# Picking out one of the crystals of space group C2/m by its band gap

Which of 12 crystals of space group C2/m has a band gap of 1.76 eV, within 0.30 eV? To find out, we calculate the band gap with G0W0@r2SCAN in VASP 6.6.1, one candidate at a time. The structures themselves come from an earlier relaxation with r2SCAN, not from the method used for the properties.

For each candidate we already know the mean atomic mass, as the following table shows.

```json
[
  {"candidate": "In2O3", "mean atomic mass (u)": 55.5},
  {"candidate": "Sc2GaInN4", "mean atomic mass (u)": 41.3},
  {"candidate": "Sc2AlInN4", "mean atomic mass (u)": 36.0},
  {"candidate": "MgTa2O6", "mean atomic mass (u)": 53.6},
  {"candidate": "RbCr5S8", "mean atomic mass (u)": 43.0},
  {"candidate": "Si4Sn", "mean atomic mass (u)": 46.2},
  {"candidate": "Al2O3", "mean atomic mass (u)": 20.4},
  {"candidate": "NaN3", "mean atomic mass (u)": 16.3},
  {"candidate": "MgV2O6", "mean atomic mass (u)": 24.7},
  {"candidate": "MgZn3W4N8", "mean atomic mass (u)": 66.7},
  {"candidate": "Sr2Sb2S3O2", "mean atomic mass (u)": 60.8},
  {"candidate": "Ga2O3", "mean atomic mass (u)": 37.5}
]
```

To choose among the candidates, we relied on a trend seen in earlier results for crystals of space group C2/m: a higher mean atomic mass mostly goes with a smaller band gap.

We begin the search with In2O3 and obtain a band gap of 2.36 eV. Since we are above the target, we look for a higher mean atomic mass. For Sr2Sb2S3O2 it is 60.8 u, and the result is 1.93 eV. This crystal is therefore the one we set out to find, with 1.76 eV as the target, and no further candidates needed checking.